The aim is to find, among 8 films that contain sulfur, one with an electron affinity of 4.67 eV, within 0.10 eV. Candidates are calculated one after another with PBEsol in PySCF 2.15.1. The crystal structures were relaxed beforehand with r2SCAN. For each candidate, the band gap is already known from previous calculations. The table lists these values.

| candidate | crystal structure | film | band gap (eV) |
|---|---|---|---|
| Li2S(110) | antifluorite | 10.1 Å | 3.5 |
| ZnPbS2(11-20) | R3m | 5.8 Å | 1.7 |
| Zr2HfS6(10-10) | P-3m1 | 8.1 Å | 1.2 |
| KInS2(11-20) | R-3m | 3.9 Å | 2.6 |
| Cd3Se2S(010) | Cmc2_1 | 7.4 Å | 1.4 |
| PbSnS2(010) | Amm2 | 8.1 Å | 1.0 |
| PtS(101) | P4_2/mmc | 15.1 Å | 0.3 |
| SnPb4Se3S2(11-20) | R-3m | 8.5 Å | 0.9 |

Among films that contain sulfur, a larger band gap mostly goes with a smaller electron affinity, according to earlier results. The search uses this as a guide. For a start, Zr2HfS6(10-10) is taken. Its electron affinity is 5.32 eV. Since the value is too high, ZnPbS2(11-20) is chosen next for its larger band gap, 1.7 eV. It gives 3.66 eV. A straight line through the last two results puts the target at a band gap of about 1.4 eV. Of the remaining candidates, Cd3Se2S(010) comes nearest, with 1.4 eV, and gives 4.32 eV. Given the rule of the search and the results of three runs, the wanted band gap should be between 1.2 eV and 1.4 eV. No candidate that has not yet been tried has a value in that span, so the search ends without a match. The best result was 4.32 eV, for Cd3Se2S(010).